Which of 12 films that contain indium has a surface energy of 0.590 J/m², within a tolerance of 0.020 J/m²? To answer this, the surface energy is computed for each candidate in turn with PBE in VASP. Earlier calculations provide the mean nearest-neighbour distance of each candidate, as listed in the following table.

| candidate | crystal structure | film | mean nearest-neighbour distance (Å) |
|---|---|---|---|
| ZnIn2(101) | I4/mcm | 10.8 Å | 2.87 |
| SrIn2P2(11-20) | P6_3/mmc | 4.1 Å | 2.60 |
| GaInAsN(11-20) | R3m | 7.6 Å | 2.11 |
| InSe(010) | Pnnm | 22.2 Å | 2.70 |
| Al5In2(11-20) | R-3m | 4.6 Å | 2.87 |
| Ga2In3Sb4As(11-20) | R3m | 4.5 Å | 2.66 |
| In2CO(11-20) | P3m1 | 7.4 Å | 2.16 |
| Al3Ga2InSb6(10-10) | P31m | 6.7 Å | 2.69 |
| InSb(010) | Pmmn | 15.2 Å | 2.98 |
| InAg3(11-20) | P-6m2 | 4.6 Å | 2.83 |
| AlGaInN3(11-20) | P3m1 | 9.9 Å | 1.93 |
| InAg(100) | C2/m | 14.4 Å | 2.94 |

Earlier results for films that contain indium show that those with a larger mean nearest-neighbour distance mostly have a lower surface energy, and this tendency guides the choice of candidates.

Starting with InAg(100), the calculated surface energy amounts to 0.428 J/m².

As the result is too low, InSe(010) is chosen next, its mean nearest-neighbour distance of 2.70 Å being smaller. It produces 0.580 J/m².

With this value the search is complete, as this crystal meets the requirement.